## Finding the share of Ta replaced by Nb that gives NaTaO3 (cubic perovskite) a wanted volume per atom

We want the volume per atom of NaTaO3 (cubic perovskite) to be 12.793 Å³, within 0.010 Å³, and vary the share of Ta replaced by Nb to get there. The calculations use MACE-MPA-0 in MACE. The available settings are 0, 33.3, 66.7 and 100 %. Runs at other values are not possible.

A first calculation at 33.3 % gives 12.715 Å³. That is lower than wanted, but from one run the direction is unclear. A run at 0 % gives 12.639 Å³.

Drawing a straight line through the last two points puts the target near 67 %. We run at 66.7 %, the closest setting, and get 12.796 Å³. That is close enough to the target 12.793 Å³, and the search ends after three runs.